Here the question is which of 12 crystals of two elements reaches a Young's modulus of 126.81 GPa, within 20.00 GPa. We answer it by calculating one candidate after another with r2SCAN+rVV10 in the unnamed plane-wave code. Earlier calculations give the volume per atom of each candidate, as the table below lists.

| candidate | structure | volume per atom (Å³) |
|---|---|---|
| ZrC | zinc blende | 16.37 |
| NiO | rock salt | 9.10 |
| GeSe | Pnma | 23.77 |
| CdI2 | R-3m | 35.89 |
| Ge3Sn | P-4m2 | 25.48 |
| Se2C | Pa-3 | 29.35 |
| VB2 | P6_3/mmc | 8.25 |
| BP | zinc blende | 11.63 |
| TaB2 | P6_3/mmc | 9.69 |
| LaPd5 | P6/mmm | 18.17 |
| PbI2 | P3m1 | 42.40 |
| CrB2 | P6_3/mmc | 7.71 |

Earlier results for crystals of two elements show that those with a larger volume per atom mostly have a lower Young's modulus, and this guides the choice of the next candidate. First in line is CrB2, with a calculated Young's modulus of 602.54 GPa. That is too high, so the next candidate has a larger volume per atom: CdI2, at 35.89 Å³. It gives 24.27 GPa. The last two results, joined by a straight line, reach the target at a volume per atom of about 30.89 Å³. Next comes Se2C, the closest left at 29.35 Å³, which gives 9.62 GPa. The result for Se2C moves away from the target, against the rule of thumb, so the volume per atom is not all that matters. The search goes on. To raise the result, the next candidate is GeSe, whose volume per atom of 23.77 Å³ is smaller. It gives 47.54 GPa. The linear estimate from the two latest results points to a volume per atom near 12.11 Å³. The closest remaining candidate is BP, at 11.63 Å³, which yields 390.46 GPa. From the last two results, a linear estimate places the target at a volume per atom of about 20.96 Å³. We choose LaPd5, whose volume per atom of 18.17 Å³ is nearest, and obtain 132.88 GPa. This matches the target of 126.81 GPa, and the search stops after six runs.